Target: an ionisation energy of 5.722 eV within 0.050 eV, among 9 films with (110) faces. Each candidate is calculated in turn with PBEsol in GPAW.

Values of band gap for the candidates, taken from earlier calculations:

| candidate | crystal structure | film | band gap (eV) |
|---|---|---|---|
| Pb3TeSe2(110) | P2/m | 7.6 Å | 0.680 |
| AlN(110) | zinc blende | 18.6 Å | 2.699 |
| Ga2GeTe(110) | I-42d | 16.8 Å | 0.513 |
| MgS(110) | rock salt | 20.1 Å | 1.770 |
| Ga2Cu2Te3Se(110) | – | 8 Å, Se at the surface | 0.933 |
| ZnCd2Te3(110) | Cmc2_1 | 8.8 Å | 1.733 |
| GaInTl2Se4(110) | P2/m | 13.6 Å | 1.092 |
| Na3Li2I5(110) | – | 11 Å, Li at the surface | 3.168 |
| In5Sb2As3(110) | – | 11 Å, Sb at the surface | 0.401 |

In earlier results for films with (110) faces, the ionisation energy is mostly higher where the band gap is larger. Candidates are chosen accordingly.

For In5Sb2As3(110), the first candidate, the ionisation energy is 4.503 eV. This is too low, so a crystal with a larger band gap comes next: AlN(110), with 2.699 eV. It gives 5.730 eV. The value falls inside the tolerance, so the search stops with this crystal.